This search finds the pressure for which CaMg3H8 (Immm) reaches a band gap of 4.794 eV, with a tolerance of 0.010 eV. Runs use r2SCAN0 in VASP 6.6.1. Structural relaxation was done separately, with PBEsol, before these runs. The answer must come from runs at 0, 1.5, 3, 4.5 and 6 GPa, since these are the only settings that can be computed.

Run 1 is at 3 GPa: 4.770 eV. Below target, direction unknown. Next run at 4.5 GPa: 4.712 eV. The step moved away from the target, so 1.5 GPa is tried instead: 4.827 eV. Look at 1.5 GPa and 3 GPa. No other setting lies between them. The target of 4.794 eV falls between their results. But both results miss the tolerance. So the search ends with 3 GPa as the closest, at 4.770 eV. Drawing a straight line between the two results gives about 2.4 GPa.